We search 9 crystals that contain phosphorus for one with a density of 2.5 g/cm³, within 0.1 g/cm³, computing candidates one by one with PBE in the unnamed plane-wave code. For guidance, the known mean atomic mass of every candidate is listed here.

```
candidate         structure  mean atomic mass (u)
Ga4P                  Im-3m                  62.0
Al2BP3                 P3m1                  26.3
Ge3P5                   R3m                  46.6
Al2GaP3               I-4m2                  36.1
HgPI3      cubic perovskite                 122.5
GaP2                   R-3m                  43.9
GaP                    I4mm                  50.3
Sc4BP3                 R-3m                  35.4
Rb2P2Te                Pmmm                  72.1
```

The choice is guided by earlier results for crystals that contain phosphorus: where the mean atomic mass is higher, the density is mostly higher as well.

We start with Rb2P2Te, which gives 2.7 g/cm³.

With the result too high, we turn to GaP, which has a lower mean atomic mass (50.3 u). Result: 4.5 g/cm³.

This run on GaP went the wrong way, showing that mean atomic mass is not the only factor. We continue the search. With the result too high, we turn to Al2BP3, which has a lower mean atomic mass (26.3 u). Result: 2.5 g/cm³.

The search is therefore over: this crystal meets 2.5 g/cm³.